**In search of the right shear strain between [110] and [001]: the mean nearest-neighbour distance of W (bcc)**

My question here is simple: what shear strain between [110] and [001] brings the mean nearest-neighbour distance of W (bcc) to 2.738 Å, give or take 0.004 Å? To find out, I ran WC calculations in ABINIT. I could only run the calculations at 0, +2.25, +4.5 and +6.75 %, so the answer has to come from those settings.

At +4.5 %, the result is 2.679 Å. That is too low, and one run does not tell me which way to go, so I tried +6.75 % next. It gives 2.650 Å.

A straight line through the last two runs reaches the target at about -0.1 %. The nearest setting available is 0 %, and it gives 2.737 Å. So 0 % does it, giving 2.737 Å. The search needed three runs.